### Identifying a crystal of suitable volume per atom among crystals that contain sodium

The search covers 12 crystals that contain sodium and seeks a volume per atom of 21.46 Å³, within 0.80 Å³. The volume per atom of each candidate is calculated separately with PBE in VASP.

The following table gives the known mean atomic mass of every candidate.

```
candidate	structure	mean atomic mass (u)
Na2HgO2	I4/mmm	55.7
NaBiO3	R-3	56.0
NaCo4Sb12	Im-3	101.2
NaNbS3	R3c	42.4
Na7CrP4	Pmn2_1	28.1
K4Na4SiGe3As8	C2	54.7
NaLi2Rh3O6	C2/m	36.8
NaBiTe2	P4/mmm	121.8
Cs2NaMnF6	Fm-3m	45.8
KNaTaNbO6	Pmm2	43.2
NaYZn6P5	I4mm	50.7
NaCuAg2I4	P-42m	101.2
```

For crystals that contain sodium, earlier results indicate that the mean atomic mass and the volume per atom mostly rise together: a higher mean atomic mass tends to accompany a larger volume per atom. The choice of candidates follows this.

The search starts with K4Na4SiGe3As8, whose volume per atom comes out as 28.93 Å³. The result lies above the target. The search therefore moves to Na7CrP4, whose mean atomic mass is lower at 28.1 u, and obtains 21.72 Å³. The result for Na7CrP4, 21.72 Å³, lies within the tolerance, which ends the search after two runs.